# Finding the biaxial strain in the (0001) plane at which Ga5Sb2As3 (R3m) reaches a target density

To find the biaxial strain in the (0001) plane that gives Ga5Sb2As3 (R3m) a density of 5.09 g/cm³ (within 0.01 g/cm³), I ran a series of PBE calculations in VASP 6.6.1. Of all the settings one might want, only -1, -0.5, 0, +0.5 and +1 % can actually be computed.

I started at -0.5 %, which gives 5.21 g/cm³.

Here it helps to recall that stretching a crystal usually lowers its density. The value is currently too high, so the next run uses 0 % and gives 5.17 g/cm³.

Fitting a straight line to the last two runs gives roughly +1.00 %. Taking the nearest available setting, +1 %, the result is 5.09 g/cm³.

That counts as a match for the target, and the search is finished after three runs.

To keep track, this table collects each run mentioned above in chronological order.

| strain (%) | density (g/cm³) |
|---|---|
| -0.5 | 5.21 |
| 0 | 5.17 |
| 1 | 5.09 |